The question here is the shear strain between [100] and [001] at which KNb4O5F (P4/mmm) attains a mean nearest-neighbour distance of 2.171 Å, within 0.001 Å, and it is answered by calculations with r2SCAN in VASP. Runs could be performed at 0, +1.8, +3.6 and +5.4 % and at no other settings.

To begin with, a run at +1.8 % gives 2.166 Å. Too low as it stands, the result leaves the direction open, so the next run is placed at +5.4 %. It gives 2.158 Å.

On a straight line through the two latest results, the target falls at about −0.4 %, and the run at 0 %, the nearest available setting, gives 2.171 Å. Since this is within the tolerance of the target value, the search was complete after three runs.

All of the runs just described appear in the table below, arranged in the order they were performed.

```
strain (%),mean nearest-neighbour distance (Å)
1.8,2.166
5.4,2.158
0,2.171
```